### Matching a wanted band gap among crystals of four elements

This section looks for one among 12 crystals of four elements with a band gap of 3.41 eV, within 0.10 eV. Candidates are calculated one at a time with r2SCAN+D3(BJ) in GPAW. These calculations start from structures relaxed with PBE.

The mean atomic mass is already known for all candidates. It is given in the table below.

```
candidate,structure,mean atomic mass (u)
CuBiSCl2,Cmcm,75.1
Cs2GePbCl6,P4/mmm,75.8
Rb2InAuBr6,Fm-3m,96.2
LiLaSn2O6,Fm-3m,47.9
Li4H3BrO3,P2_1/m,14.4
Cd2Hg2TeS3,P3m1,106.2
Cs2InAgBr6,Fm-3m,96.8
GaCuBTe4,I-4,93.5
CdGeAsN,P3m1,68.5
KNaH2S2,Pm,21.4
Cu7Ag2Sn2Sb,P3m1,85.0
SiGeSnO6,P1,35.0
```

The choice is guided by earlier results. For crystals of four elements, those with a higher mean atomic mass mostly show a smaller band gap. First, LiLaSn2O6 is calculated. The result is 2.21 eV. This is too low. So the next candidate should have a lower mean atomic mass. It is KNaH2S2, with a mean atomic mass of 21.4 u. It gives 3.46 eV. This crystal is the one sought. The search took two runs.